The aim is to find the biaxial strain in the (0001) plane that brings the minimum direct gap of AlGaSbP (R3m) to 0.33 eV, to within 0.01 eV. Calculations use PBE in VASP 6.6.1. Runs can only be done at -1, 0, +1 and +2 %.

At 0 %, the first result is 0.29 eV.
Too low so far. To find the right direction, a second run at +1 % is made, giving 0.25 eV.
Drawing a straight line through the last two points puts the target near -1.0 %. We run the closest available setting, -1 %, and get 0.33 eV.
Since this falls within the tolerance, no further run is needed.